**Setting the shear modulus of Si3Sn (P3m1) through adjustment of the share of Sn replaced by Ge**

The aim is to find the share of Sn replaced by Ge at which the shear modulus of Si3Sn (P3m1) reaches 66 GPa, to within 1 GPa. This is answered with r2SCAN calculations in the unnamed plane-wave code. Runs may be carried out at 0, 33.3, 66.7 and 100 %, and at no other settings.

Starting at 0 % yields 52 GPa.

The first run was made at one end of the range of settings, and its value came out too low. Only settings on one side of it therefore remain, so 66.7 % was run next, giving 61 GPa.

Continuing in the same direction, since the last step did not go far enough, a run at 100 % gives 66 GPa.

This falls within tolerance, so the search is complete after three runs.